Among 9 sheets that contain sulfur, one was sought whose electron affinity came to 5.19 eV, to within 0.05 eV. The candidates were calculated one by one with LDA, using SIESTA 5.4.2. The calculations started from structures that had already been relaxed with r2SCAN. The band gap of each candidate was known from earlier calculations and is listed in the following table.

| candidate | band gap (eV) |
|---|---|
| Zr2PtSe2S4 | 1.1 |
| Pt3Se2S4 | 1.6 |
| Ga2SeS | 2.2 |
| Ga6Se5S | 1.9 |
| Al6Se5S | 1.9 |
| Ga2TeS | 1.4 |
| ZrPt2Se2S4 | 1.1 |
| Zr3Se2S4 | 0.9 |
| In6Se5S | 1.4 |

Earlier results for sheets that contain sulfur had shown that those with a larger band gap mostly had a smaller electron affinity, and this guided the choice.

A first calculation, for Zr3Se2S4, gave an electron affinity of 5.41 eV.

This was too high, so a crystal with a larger band gap was taken next: Zr2PtSe2S4, whose band gap was 1.1 eV. It gave 5.16 eV.

This crystal matched the target, and the search was complete after two runs.